**Matching a target mean nearest-neighbour distance within crystals of space group P6/mmm that contain copper**

Among 10 crystals of space group P6/mmm that contain copper, I look for one whose mean nearest-neighbour distance is 2.574 Å within 0.006 Å. Each candidate gets its own PET-OMAD-S calculation in UPET.

Below, each candidate is listed with its mean atomic mass, which I already have.

| candidate | mean atomic mass (u) |
|---|---|
| LaCu5 | 76.11 |
| CuC6 | 19.37 |
| SrCu5 | 67.56 |
| SrZn2Cu3 | 68.17 |
| CdCu5 | 71.69 |
| LiCu5 | 54.11 |
| SrZn3Cu2 | 68.48 |
| YCu5 | 67.77 |
| KYCu10 | 63.62 |
| CaCu5 | 59.63 |

In earlier results for crystals of space group P6/mmm that contain copper, the mean nearest-neighbour distance was mostly larger when the mean atomic mass was higher. This guides the search.

1. First I calculate KYCu10 and get 2.534 Å.
2. That is too low, so I take a crystal with a higher mean atomic mass next: SrCu5, whose mean atomic mass is 67.56 u. It gives 2.569 Å.

This is the crystal I was looking for, so the search ends here.